## Searching among crystals of space group P4/mmm that contain oxygen for a given elastic constant C33

The task is to find, among 14 crystals of space group P4/mmm that contain oxygen, a crystal whose elastic constant C33 is 275.4 GPa, with a tolerance of 9.0 GPa. Each candidate is calculated in turn using SevenNet-l3i5 in SevenNet.

The following table shows the formation energy of the candidates, as found in earlier calculations.

```
candidate	formation energy (eV/atom)
Ca6SiGeO2	-1.5222
Sr2TaRuO6	-2.4326
La2MgSiO6	-3.0143
YCd4BiO4	-1.2197
YCd4PO4	-1.2508
RbLaSn2O6	-2.0941
LiLaRu2O6	-1.6009
Sr3Zr2SnO9	-2.8584
YCd4AsO4	-1.2642
Sr2HfRuO6	-2.5478
Ba3Hf2TaO9	-3.2085
Ba2ScTaO6	-3.1280
Ba2SrZr3O9	-3.2184
YCd4SbO4	-1.2321
```

The choice is guided by earlier results for crystals of space group P4/mmm that contain oxygen, in which those with a higher formation energy mostly have a lower elastic constant C33.

The search begins with Sr3Zr2SnO9, for which the calculation gives 303.7 GPa. That is too high, so the next candidate is a crystal with a higher formation energy: Sr2TaRuO6, whose formation energy is -2.4326 eV/atom. It gives 271.2 GPa. Since this agrees with 275.4 GPa, the crystal sought has been found, after two runs.